# The volume per atom of TiV4Si3 (I4/mcm) as a function of biaxial strain in the (001) plane

I looked for the biaxial strain in the (001) plane at which TiV4Si3 (I4/mcm) has a volume per atom of 12.86 Å³, allowing 0.04 Å³ either way, and used r2SCAN in VASP 6.6.1 for every run. The settings are limited to -2.4, -1.2, 0, +1.2 and +2.4 %, so any run has to use one of them.

The search began at 0 %, with a result of 13.24 Å³. The current value is too high. Stretching a crystal usually gives it more volume, so I chose -2.4 % as the next setting. It gave 12.85 Å³. Since this lies within the tolerance, no further runs were needed. The search took two runs in total.